Finding a target bulk modulus among crystals that contain carbon

The question was which of 12 crystals that contain carbon had a bulk modulus of 272.7 GPa, within 4.0 GPa. We calculated the bulk modulus one candidate at a time, with PET-OMat-S+D3(BJ) in UPET 0.3.1.

Earlier work had computed the volume per atom for all candidates. The values follow.

```
candidate	structure	volume per atom (Å³)
In4SeC2S	I-4	21.365
Si3PbC4	P3m1	12.045
TiSiC2	P3m1	11.568
Hf2CN4	P-3m1	12.187
Sc4C3	R-3m	15.677
VInC2	P6_3mc	13.788
Al4SeC2S	I-4	15.687
Si5CN8	I-4	8.907
ZrSiC2	P6_3mc	13.240
Ga4SeC2S	I-4	16.374
C8NCl4	P-1	15.969
LiTlC	half-Heusler	13.959
```

We relied on a trend seen in crystals that contain carbon. Where the volume per atom was larger, the bulk modulus was mostly lower. The next candidate was picked on that basis. Ga4SeC2S was calculated first. The bulk modulus was 101.7 GPa. The value fell short, so we moved to a smaller volume per atom. Si5CN8, at 8.907 Å³, gave 273.6 GPa. That result lay within the tolerance. This was the crystal looked for, found after two runs.